I tried to determine the biaxial strain in the (001) plane at which Ru2SiGe (Pmn2_1) reaches a volume per atom of 14.052 Å³, allowing a deviation of 0.020 Å³. All runs were done with PBEsol in VASP. The settings available to me were -1, -0.5, 0, +0.5 and +1 %, and no others.

The first calculation was at 0 %, and the result was 13.880 Å³.

The value so far was too low. Since stretching a crystal usually gives it more volume, I moved to +1 %, which gave 14.043 Å³. The result is within the tolerance, which ended the search after two runs.